### HfSeS (P3m1) and the number of layers needed for a target electron affinity

This search asks which number of layers gives HfSeS (P3m1) an electron affinity of 5.06 eV, to within 0.01 eV. Each step is a PBE+D3(BJ) calculation in GPAW. Each candidate setting must come from this list: 1, 2, 3 and 5 layers.

The search opens at 1 layer with a result of 4.98 eV.

The search starts at an extreme setting, and the value there is too low. That leaves only one direction to go. Setting 3 layers comes next and yields 5.09 eV.

The target sits somewhere between 1 layer and 3 layers. A run at 2 layers returns 5.05 eV.

That meets the target of 5.06 eV within the tolerance, so no further runs are needed.